This search covers 12 crystals that contain yttrium. The goal is a band gap of 3.42 eV, within 0.10 eV. Candidates are calculated one at a time with PBEsol in CP2K 2026.2.

The table below lists the formation energy of each candidate from earlier calculations.

```
candidate   structure  formation energy (eV/atom)
YPt2Mo           Amm2                      -0.463
Y4PSe3          Pm-3m                      -1.852
La3YAl4O12      Im-3m                      -3.323
LuYB4C4          P4/m                      -0.458
YTaSiGeO8       I-4m2                      -2.712
YSc2AlO6        P-6m2                      -3.281
YScAl2N4           C2                      -1.530
YAlN2            P3m1                      -1.363
Y3MgO           Pm-3m                      -1.273
KYSO             P2/m                      -2.279
YTaO4          Cmc2_1                      -3.326
YIr         CsCl type                      -0.718
```

Among crystals that contain yttrium, a higher formation energy mostly goes with a smaller band gap. This is known from earlier results. It guides the choice of candidates.

1. The first calculation is for YAlN2. It gives 1.75 eV.
2. We are below the target. Next is YTaSiGeO8, with a lower formation energy of -2.712 eV/atom. Its result is 3.46 eV.

YTaSiGeO8 gives 3.46 eV, which is within the tolerance. The search is complete after two runs.